Among 11 crystals of space group P4mm, one with a maximum zone-centre phonon frequency without LO shift of 793.9 cm⁻¹ is sought. The tolerance is 20.0 cm⁻¹. Calculations run one by one with MACE and MACE-MPA-0.

The candidates and their known mean atomic masses are listed below.

```
candidate    mean atomic mass (u)
Ti2SnPbO6                    51.8
Co3NiPtRu5                   93.6
Ta4AsBr                     146.4
Ti3Ta2CuPt4                 134.9
SrHfRu2Si2                   87.4
Ta5Co11                      97.1
VPtRu3Si5                    69.0
CoCu2Pt                      95.3
KLaTaInO6                    57.0
CrBiO3                       61.8
CuBiO2                       76.1
```

For crystals of space group P4mm, the mean atomic mass and the maximum zone-centre phonon frequency without LO shift tend to move in opposite directions. A higher mean atomic mass usually means a lower maximum zone-centre phonon frequency without LO shift. The search uses this pattern.

For Ti3Ta2CuPt4, the first candidate, the maximum zone-centre phonon frequency without LO shift is 266.6 cm⁻¹.

The target is higher. Hence CrBiO3 is tried, whose mean atomic mass is lower at 61.8 u. Its value is 612.0 cm⁻¹.

This is below the target. The next candidate should have a lower mean atomic mass. The choice is Ti2SnPbO6 (51.8 u), which gives 800.9 cm⁻¹.

The result for Ti2SnPbO6 is 800.9 cm⁻¹. This satisfies the target. In total, three runs were needed.